## Setting the volume per atom of CuInS2 (P-4m2) by variation of share of S replaced by Se

This entry records a search for the share of S replaced by Se at which CuInS2 (P-4m2) has a volume per atom of 22.721 Å³, to within 0.200 Å³. All runs use PBEsol in VASP. Only the settings 0, 12.5, 62.5, 87.5 and 100 % were available for the calculations.

Starting at 0 %, the calculation yielded 20.792 Å³. Since the first run already sat at the end of the range and fell short of the target, the only settings left to test are on the opposite side. Setting 62.5 % was taken next and gave 22.828 Å³. The target is thus met within the tolerance, and the search concludes.